## Tuning the lattice parameter a of PdPtSi2 (Pmn2_1) by pressure

To pin down the pressure at which PdPtSi2 (Pmn2_1) had a lattice parameter a of 3.47 Å, within 0.01 Å, a series of MACE-MPA-0 runs was made in MACE. Only a fixed set of settings was available for the simulations: 0, 3, 6 and 12 GPa.

The search began at 0 GPa, which gave 3.50 Å.
The value so far was too high. Since pressure usually shortens the lattice parameters, the next run used 3 GPa, which gave 3.47 Å.
That was close enough to 3.47 Å, and the search ended after two runs.